To find the biaxial strain in the (001) plane that brings the volume per atom of TiSiO4 (Cmmm) to 9.07 Å³ (within 0.03 Å³), I ran a series of PBEsol calculations with GPAW. You can't pick an arbitrary value here. Runs are possible only at -2, -1, 0, +1 and +2 %.

The first run, at +1 %, gives 9.31 Å³. At this point the result is too high. The physics helps here: stretching a crystal usually gives it more volume. So 0 % is the sensible next step, and it returns 9.18 Å³. From the last two results, a straight line hits the target at roughly -0.8 %. The nearest setting, -1 %, gives 9.05 Å³. That is within the tolerance, so the search stops here.